**Screening crystals that contain selenium for a target transverse speed of sound**

In this protocol the transverse speed of sound of 11 crystals that contain selenium is calculated one crystal after the other with PET-OMAD-S in UPET until one of them reaches 2.006 km/s within 0.050 km/s. Values of the volume per atom from earlier calculations are available for all candidates and are listed below.

| candidate | volume per atom (Å³) |
|---|---|
| ZnCd2HgSe2S2 (R3m) | 25.08 |
| Zn5SeS4 (Cm) | 19.81 |
| TaNb3Se6 (Pm) | 19.56 |
| TiSiSe (P4/nmm) | 15.72 |
| Mg6Se5S (Cm) | 25.52 |
| CdSe (zinc blende) | 28.15 |
| ScSe (NiAs type) | 19.91 |
| LiGaSeS (Cm) | 21.21 |
| MgZnCd8Se10 (Pm) | 27.35 |
| Ge2SeS3 (R-3m) | 19.51 |
| GaInSe2 (Pmn2_1) | 23.97 |

Since earlier results for crystals that contain selenium show a lower transverse speed of sound mostly accompanying a larger volume per atom, this relation serves as a guide in the search. As the first candidate we take MgZnCd8Se10. Its transverse speed of sound comes out at 1.675 km/s. This is too low, so the next candidate should have a smaller volume per atom. We choose Mg6Se5S, whose volume per atom is 25.52 Å³, and obtain 1.982 km/s. This crystal thus meets the target within the tolerance, which concludes the search after two runs.